Which of these 13 crystals that contain germanium has a density of 2.7 g/cm³? We accept anything within 0.3 g/cm³ and check candidates one by one with PBEsol calculations in GPAW.

For every candidate we already know the mean atomic mass, listed below.

| candidate | structure | mean atomic mass (u) |
|---|---|---|
| Ti2GeC | P6_3/mmc | 45.09 |
| AuPtGe7Sn | P1 | 101.92 |
| TiPt7Si5Ge3 | Pm | 110.73 |
| Ge4PbTe3Se2 | Cm | 103.85 |
| WMoSi2Ge2 | P4mm | 80.20 |
| Si11Ge | Pmm2 | 31.80 |
| NaMgGe | P4/nmm | 39.98 |
| HfTiSiGe | Pmm2 | 81.77 |
| SiGe3 | R3m | 61.49 |
| LiLaCu4Ge4 | P4mm | 69.06 |
| Ge3PbTeSe3 | P4/mmm | 98.70 |
| ZrCo6Ge5Sn | P-6m2 | 71.28 |
| TiWGe2 | P4mm | 94.24 |

We can use a trend from earlier results: among crystals that contain germanium, the mean atomic mass and the density mostly rise together. So when the density should be higher, we pick a candidate whose mean atomic mass is higher. Our first choice is SiGe3, and we get 4.6 g/cm³. The result exceeds the target, so a lower mean atomic mass is needed. Ti2GeC has 45.09 u and gives 5.8 g/cm³. With Ti2GeC we actually got further from the target, which the rule of thumb didn't predict. Clearly the mean atomic mass doesn't decide everything. Since the value is too high, Si11Ge follows. Its mean atomic mass of 31.80 u is lower. The calculation gives 2.6 g/cm³. This result is close enough to 2.7 g/cm³, which makes it the crystal we were after.